Crystals of three elements screened by mean nearest-neighbour distance

Among 14 crystals of three elements, one with a mean nearest-neighbour distance of 1.9569 Å, within 0.0300 Å, was sought. Each candidate was calculated in turn with LDA in VASP 6.6.1.

Known values of mean atomic mass for the candidates are listed below.

```
candidate,structure,mean atomic mass (u)
Si5GeC4,R3m,26.11
Cd2SbBr,P3m1,106.62
Fe5Co3Pd2,P4/mmm,66.89
Ga2BP3,Cc,40.53
ZrGeO4,P-4m2,37.98
NaNbO3,Pna2_1,32.78
WMoN2,P6_3/mmc,76.95
Sr2TiO4,I4/mmm,41.01
SiSn3C4,P-43m,54.03
BaCa2Sb2,P-3m1,92.20
Al2AsP,R-3m,39.96
TiMo2N,P4/nmm,63.44
ZrTaSi4,F222,64.09
Mn3Re3Sn2,Pm,120.11
```

Among crystals of three elements, a higher mean atomic mass mostly went with a larger mean nearest-neighbour distance in earlier results, and the search made use of this.

1. The first calculation, for Al2AsP, gave a mean nearest-neighbour distance of 2.5362 Å.
2. Since the value was too high, NaNbO3 was calculated next, as its mean atomic mass of 32.78 u was lower. The result was 2.0011 Å.
3. The value exceeded the target, so the search moved to a lower mean atomic mass, taking Si5GeC4 (26.11 u). It gave 1.9298 Å.

This crystal satisfied the target within the tolerance, and no further candidates were checked.